### Data on TaW2N3 (P-6m2): mean nearest-neighbour distance versus biaxial strain in the (0001) plane

The search described below seeks the biaxial strain in the (0001) plane at which TaW2N3 (P-6m2) has a mean nearest-neighbour distance of 2.215 Å, within 0.001 Å, with every run done with PBE in ABINIT 10.8.3. Runs are available at -2, -1, 0, +1 and +2 % and at no other settings, which means the setting in question can only be one of these.

The initial run is made at 0 % and gives 2.209 Å.

It is known that stretching a crystal usually moves its atoms apart. With the current value too low, this pointed the search toward +2 %, and the run there gave 2.221 Å.

A straight line through the last two runs reaches the target at about +1.0 %, so the nearest available setting, +1 %, is taken next and gives 2.215 Å.

This lies within the tolerance, so the search ends here after three runs.

The table below lists every run described above, in the order in which it was carried out.

```
strain (%)  mean nearest-neighbour distance (Å)
0                                         2.209
2                                         2.221
1                                         2.215
```